## Finding a crystal with a chosen volume per atom among crystals that contain caesium

Here 10 crystals that contain caesium are checked one at a time for a volume per atom of 19.414 Å³, to within 0.900 Å³, using PBEsol in VASP 6.6.1.

The candidates and their known mean atomic mass are as follows.

\begin{tabular}{lrr}
\hline
candidate & structure & mean atomic mass (u) \\
\hline
Cs2Pb2IBr5 & Cmmm & 120.66 \\
CsSrF3 & cubic perovskite & 55.50 \\
CsZnPS4 & I-4 & 51.07 \\
Cs2SnF6 & P-3m1 & 55.39 \\
CsRb2KZr2F12 & P3m1 & 41.85 \\
Cs3BiBr6 & Fm-3m & 108.71 \\
CsCdCl3 & cubic perovskite & 70.33 \\
CsPbBr3 & Pnma & 115.96 \\
CsInSe2 & I4/mcm & 101.42 \\
Cs4Pb4Br11Cl & Pm & 113.74 \\
\hline
\end{tabular}

Earlier results for crystals that contain caesium show that those with a higher mean atomic mass mostly have a larger volume per atom. We use this to choose the next candidate.

First up is CsPbBr3, with a volume per atom of 36.726 Å³. The result is too high. We move to Cs2SnF6, whose mean atomic mass is lower at 55.39 u, and get 19.003 Å³. This is the one. No further candidates are needed.